Sought is the biaxial strain in the (100) plane at which Zr3S4 (Cmmm) has a strain normal to the plane of -1.442 %, within 0.300 %. Calculations with PET-OMat-S in UPET are used. Results can be obtained at -3, -1.5, +1.5 and +3 % and at no intermediate or additional settings.

Starting at -1.5 %, the result is 1.342 %. It is known that a crystal that is stretched in a plane usually gets thinner across it. With the current value too high, +3 % was therefore chosen next, and -2.393 % was obtained.

A linear estimate from the last two runs puts the target near +1.9 %. At +1.5 %, the closest setting available, -1.239 % is obtained. This result lies within the tolerance of the target value, so no further runs were made.

Listed below are all of the runs mentioned, in the order in which they were performed.

| strain (%) | normal strain (%) |
|---|---|
| -1.5 | 1.342 |
| 3 | -2.393 |
| 1.5 | -1.239 |